### Which biaxial strain in the (001) plane gives Y3BePS4 (P-43m) the wanted band gap

I want the biaxial strain in the (001) plane at which Y3BePS4 (P-43m) has a band gap of 1.85 eV, to within 0.02 eV. To find it, I run r2SCAN calculations in VASP. All structures were first relaxed with PBE, and I used them as they were. For the calculations, I am limited to -4.5, -3, -1.5 and 0 %.

The first run, at 0 %, gives 2.00 eV. Starting from the extreme setting gave a value that is too high, so I move inward to -3 %. The result is 1.69 eV. From the last two points, a straight line gives roughly -1.5 %. The closest setting I can use is -1.5 %, and it gives 1.86 eV. This is within the tolerance, so the search ends here after three runs.

All runs from the steps above are listed below in the order I made them.

\begin{tabular}{lr}
\hline
strain (\%) & band gap (eV) \\
\hline
0 & 2.00 \\
-3 & 1.69 \\
-1.5 & 1.86 \\
\hline
\end{tabular}